A crystal with the chosen width of the top valence band among crystals with the wurtzite structure

I am looking for a crystal among 8 crystals with the wurtzite structure whose width of the top valence band is 2.35 eV, within 0.08 eV. Each candidate is calculated in turn with LDA in the unnamed code.

The mean atomic mass of each candidate is already known and is listed below.

| candidate | mean atomic mass (u) |
|---|---|
| SiC | 20 |
| BN | 12 |
| CdS | 72 |
| CdSe | 96 |
| ZnS | 49 |
| AlN | 20 |
| ZnO | 41 |
| GaN | 42 |

Earlier results for crystals with the wurtzite structure show that those with a higher mean atomic mass mostly have a smaller width of the top valence band. This guides the choice of the next candidate.

I start with GaN, which gives 2.92 eV.

That is too high, so the next candidate should have a higher mean atomic mass: CdS, with 72 u. It gives 1.87 eV.

The last two results, on a straight line, call for a mean atomic mass near 58 u. ZnS comes closest with 49 u and gives 2.37 eV.

With this, the crystal that meets the target of 2.35 eV is found, and the search ends.